## Crystals that contain magnesium: selection by density

The question addressed was which of 15 crystals that contain magnesium would have a density of 3.05 g/cm³ with a tolerance of 0.10 g/cm³. Calculations with rigid-ion Morse in LAMMPS were performed on one candidate at a time.

The following table gives the mean atomic mass of each candidate, which was known before the search began.

| candidate | structure | mean atomic mass (u) |
|---|---|---|
| Mg3Zn4O7 | Cm | 31.9 |
| MgTi2O5 | Cmcm | 25.0 |
| MgSiO3 | Pbcn | 20.1 |
| Mg3ZnO4 | C2/c | 25.3 |
| Mg5ZnO6 | C2/m | 23.6 |
| MgZnO2 | Amm2 | 30.4 |
| MgCoO2 | Pmc2_1 | 28.8 |
| Mg3Zn2O5 | C2/m | 28.4 |
| MgCo3O4 | P4/mmm | 33.1 |
| MgZn6O7 | Cm | 37.8 |
| MgSc2O4 | R3m | 25.5 |
| Mg2ZrSnO6 | I4/m | 35.5 |
| Li4Mg2SiGeO8 | Pm | 19.1 |
| Sr2Li2Mg2O5 | P-3m1 | 28.9 |
| MgZn3O4 | Imm2 | 35.6 |

Earlier results for crystals that contain magnesium showed that those with a higher mean atomic mass mostly had a higher density, and this guided the choice of candidates. The search began with Mg3Zn4O7, which gave a density of 4.47 g/cm³. As the value exceeded the target, the next candidate was Mg5ZnO6, whose mean atomic mass was lower at 23.6 u. The result was 4.14 g/cm³. To lower the result, a candidate with a lower mean atomic mass was selected, namely Li4Mg2SiGeO8 (19.1 u). It gave 2.97 g/cm³. This crystal matched the target of 3.05 g/cm³, and the search ended after three runs.